Among 9 crystals of two elements, one with a volume per atom of 19.9 Å³, within 0.6 Å³, is wanted. The calculations are done with PBE0 in VASP, candidate by candidate. The table below lists the mean atomic mass of each candidate, which is already known.

<table>
<tr><th>candidate</th><th>structure</th><th>mean atomic mass (u)</th></tr>
<tr><td>InN</td><td>wurtzite</td><td>64.41</td></tr>
<tr><td>ScN</td><td>zinc blende</td><td>29.48</td></tr>
<tr><td>CdS</td><td>wurtzite</td><td>72.23</td></tr>
<tr><td>Si3As4</td><td>P6_3/m</td><td>54.85</td></tr>
<tr><td>BeO</td><td>rock salt</td><td>12.51</td></tr>
<tr><td>InN</td><td>zinc blende</td><td>64.41</td></tr>
<tr><td>ZnS</td><td>wurtzite</td><td>48.72</td></tr>
<tr><td>HgS</td><td>wurtzite</td><td>116.33</td></tr>
<tr><td>Si3N4</td><td>P6_3/m</td><td>20.04</td></tr>
</table>

Earlier results for crystals of two elements show that those with a higher mean atomic mass mostly have a larger volume per atom. We use this to guide the choice of the next candidate.

We begin with Si3As4. Its volume per atom comes out as 24.4 Å³.

Too high. The next choice is ScN, with a lower mean atomic mass of 29.48 u, and it yields 14.5 Å³.

From a linear estimate, a mean atomic mass of about 43.32 u should hit the target. Of the remaining crystals, ZnS is closest at 48.72 u, and its result is 19.9 Å³.

Since this is close enough to 19.9 Å³, we have found the crystal and stop here after three runs.